## Setting the electron affinity of PtS2 (CdI2 type) by adjusting the number of layers

The electron affinity of PtS2 (CdI2 type) depends on the number of layers, and the task is to find the setting at which it equals 4.85 eV within 0.02 eV. All calculations use PBE+D3(BJ) in VASP 6.6.1. Only the settings 1, 2, 3 and 4 layers are available for the runs.

Starting at 3 layers, the calculation returns 4.81 eV. Because the result is too low and a single run cannot reveal the direction to take, a further calculation follows at 1 layer. It gives 4.52 eV. This moved away from the target, and the search therefore turns to the other side, to 4 layers, where the result is 4.86 eV. This result lies close enough to the target, so no further runs are needed.